Which of 9 crystals that contain germanium has an elastic constant C13 of 22 GPa, within 4 GPa? The elastic constant C13 is calculated with PBE in VASP 6.6.1 for one candidate at a time.

Values of the formation energy for all candidates are available from earlier calculations and appear below.

```
candidate,formation energy (eV/atom)
SiGe3 (P-4m2),0.016
Ge2SeS (P4/mmm),-0.191
SiGe (P6_3mc),0.040
HfAl2GeO6 (P4/mmm),-2.378
Ru4SiGe3 (R3),-0.339
SrGeN2 (P4/nmm),-0.360
AlGeAsSe (P4/mmm),-0.199
ZrHfGeO6 (P3m1),-2.582
MgTiGeSnO6 (R3),-2.102
```

The choice is guided by earlier results for crystals that contain germanium: in these, a higher formation energy mostly comes with a lower elastic constant C13.

The first candidate is MgTiGeSnO6, and its elastic constant C13 comes out as 44 GPa. Next, because the value is too high, comes SrGeN2, whose formation energy of -0.360 eV/atom is higher. Its result is 54 GPa. With SrGeN2, the result moved further from the target, against the guide, so the formation energy alone does not settle the matter. The search goes on. Next, because the value is too high, comes SiGe, whose formation energy of 0.040 eV/atom is higher. Its result is 22 GPa. Since this is within the tolerance of the target value, this crystal is the one that was looked for, found after three runs.